To find which of 12 films that contain gallium reaches an electron affinity of 3.46 eV within 0.05 eV, the candidates are calculated in turn with r2SCAN in VASP 6.6.1. The calculations start from structures that were relaxed earlier with PBEsol. Earlier calculations provide the band gap for every candidate, as shown in the following table.

| candidate | crystal structure | film | band gap (eV) |
|---|---|---|---|
| Ga2In2SbAs3(11-20) | R3m | 4.2 Å | 1.7 |
| AgGaS2(110) | I-42d | 16.0 Å | 1.9 |
| NbGaO4(001) | C2/m | 18.9 Å | 3.7 |
| GaBSb2(11-20) | R3m | 4.0 Å | 1.1 |
| Al4GaSb5(100) | Imm2 | 8.7 Å | 0.9 |
| Ga4InP5(11-20) | R3m | 7.8 Å | 1.5 |
| Ga2In3AsP4(010) | Imm2 | 8.1 Å | 1.2 |
| GaIn3N4(10-10) | – | 12 Å, Ga at the surface | 0.5 |
| GaIn4As5(11-20) | R3m | 6.4 Å | 0.6 |
| AlGa2In2P5(11-20) | R3m | 6.0 Å | 0.8 |
| Ga2In3As2P3(11-20) | R3m | 6.1 Å | 0.7 |
| Al5Ga3In2N10(11-20) | – | 8 Å, In at the surface | 1.7 |

For films that contain gallium, earlier results indicate that the electron affinity is mostly smaller where the band gap is larger. The search uses this to decide which candidate to try. The first candidate is Al4GaSb5(100), with a calculated electron affinity of 4.12 eV. Since the value is too high, a candidate with a larger band gap is chosen next. This is Ga2In2SbAs3(11-20), whose band gap is 1.7 eV, and its result is 3.63 eV. By a straight line through the two latest results, the target lies near a band gap of 2.0 eV. So next is AgGaS2(110), at 1.9 eV: 4.21 eV. The calculation for AgGaS2(110) did not follow the rule of thumb and moved away from the target. This means the band gap does not account for everything, and further candidates are tried. Because the value is too high, the search turns to NbGaO4(001), which has a larger band gap (3.7 eV). The calculation gives 3.48 eV. With this result inside the tolerance, the crystal is identified, and the workflow stops after four runs.